The question is at which thickness of a film with (311) faces the mean nearest-neighbour distance of Ir (fcc) reaches 2.637 Å, within 0.004 Å. This is answered by calculations with PBEsol in the unnamed code. The available settings are limited to 3.5, 6.9, 10.4 and 13.9 Å.

At 3.5 Å, a value of 2.546 Å is obtained. A result that is too low at the edge of the range leaves only one direction open. Accordingly, 10.4 Å was chosen next, giving 2.627 Å. The change was in the right direction but too small, so the next run was made further on, at 13.9 Å. This gives 2.637 Å. That lies within the tolerance, and no further runs were needed.